The question is which share of Al replaced by Ti gives Al2O3 (R-3c) a density of 4.03 g/cm³, allowing 0.03 g/cm³. It is settled by PBE calculations in Quantum ESPRESSO. The data cover the settings 0, 25, 50, 75 and 100 % and no others.

At 100 %, the starting point, the result is 4.55 g/cm³.
Too high a value at the very first setting, which lies at one end of the range, leaves settings on one side only. Of these, 75 % is tried next and gives 4.34 g/cm³.
The last step went the right way but not far enough, so the next run goes further, to 25 %. It gives 4.03 g/cm³.
The search is complete after three runs, since the result lies within the tolerance.